Task: among 12 crystals that contain lanthanum, identify one whose density is 5.420 g/cm³ to within 0.100 g/cm³. The density is obtained with PBE calculations in VASP, one crystal at a time. For every candidate the mean atomic mass is known in advance:

\begin{tabular}{lrr}
\hline
candidate & structure & mean atomic mass (u) \\
\hline
La2SiGeO7 & Cm & 44.59 \\
LaScO3 & P3m1 & 46.37 \\
La2YAl3O9 & Cmmm & 39.44 \\
LaPdRuSn2 & I-4m2 & 116.76 \\
LaCu2Si2 & I4/mmm & 64.43 \\
NaLaTi2O6 & Fm-3m & 35.36 \\
LaScB2O6 & R-3 & 30.15 \\
LaCrO3 & P6\_3/mmc & 47.78 \\
La3V3Tl2C2 & P-4m2 & 100.23 \\
LaAl3 & P6\_3/mmc & 54.96 \\
La2O3 & Ia-3 & 65.16 \\
La6SnPb & P4/mmm & 144.92 \\
\hline
\end{tabular}

In earlier results for crystals that contain lanthanum, the mean atomic mass and density mostly rise together, a higher mean atomic mass going with a higher density. This shapes the choice.

We begin with LaScB2O6, which gives 4.148 g/cm³. The value is too low. Moving to a higher mean atomic mass, LaCu2Si2 (64.43 u) gives 6.205 g/cm³. A straight line through the last two results puts the target at a mean atomic mass of about 51.35 u. Of those left, LaCrO3 is nearest (47.78 u) and gives 5.545 g/cm³. A linear estimate from the last two results gives a mean atomic mass of roughly 44.63 u. The closest remaining candidate is La2SiGeO7, at 44.59 u, which gives 4.748 g/cm³. Too low. We therefore take LaScO3, whose mean atomic mass is higher (46.37 u), and obtain 5.431 g/cm³. This is the crystal we were looking for, so the search ends here.